Among 13 films with (001) faces, the one with an electron affinity of 0.83 eV, within 0.10 eV, was sought. The electron affinity was calculated for one candidate at a time at the PBE level with VASP. The atomic positions and cell parameters had been optimized with PBEsol before these calculations were performed. Below, the band gap known from earlier calculations is tabulated for each of the candidates.

| candidate | crystal structure | film | band gap (eV) |
|---|---|---|---|
| Ge(001) | P4_32_12 | 10.5 Å, H-capped | 1.186 |
| Al4GeO8(001) | C2/m | 22.7 Å | 2.096 |
| ZrHfO4(001) | P2_1/c | 10.7 Å | 3.596 |
| ScNbO4(001) | P2/c | 5.1 Å | 2.863 |
| CsI(001) | rock salt | 15.3 Å | 3.975 |
| Na3Li2Cl5(001) | – | 14 Å, Li at the surface | 5.001 |
| HfO2(001) | rutile | 6.4 Å | 4.247 |
| SnTe(001) | rock salt | 12.6 Å | 0.380 |
| Na3SbSe4(001) | I-43m | 11.1 Å | 1.282 |
| SnSO(001) | P2_13 | 11.5 Å | 1.058 |
| Al2Ge2O7(001) | C2/c | 9.1 Å | 3.482 |
| HfSO(001) | P2_13 | 8.4 Å | 2.184 |
| K2Na3Cl5(001) | – | 14 Å, K at the surface | 4.702 |

Earlier results for films with (001) faces show that those with a larger band gap mostly have a smaller electron affinity. This trend was used to guide the choice of candidates.

The search was started with Ge(001), giving 3.87 eV. The result lay above the target. Accordingly, a candidate with a larger band gap was selected, namely K2Na3Cl5(001) (4.702 eV), which gave 0.84 eV. Since this result lies within the tolerance, the search was concluded with this crystal.